## Dependence of the lattice parameter c of Zn5Cd3Se3S5 (Cm) on share of Zn replaced by Mg, with a search for a set value

The aim is to find the share of Zn replaced by Mg that brings the lattice parameter c of Zn5Cd3Se3S5 (Cm) to 7.1853 Å within 0.0090 Å, using PBE calculations performed in VASP. The available runs are restricted to the settings 0, 20, 60, 80 and 100 %.

A first calculation at 0 % gives 7.0424 Å. Because the initial run was made at the extreme setting and its value was too low, the search could continue in one direction only. At 60 % the value is 7.1497 Å.

From the last two runs, a linear estimate puts the target at approximately 80 %. The next run is therefore at 80 %, the nearest setting available, and gives 7.1833 Å. This lies within the tolerance, and the search is complete after three runs.

The runs described above are listed below in the order in which they were performed.

| share replaced (%) | c (Å) |
|---|---|
| 0 | 7.0424 |
| 60 | 7.1497 |
| 80 | 7.1833 |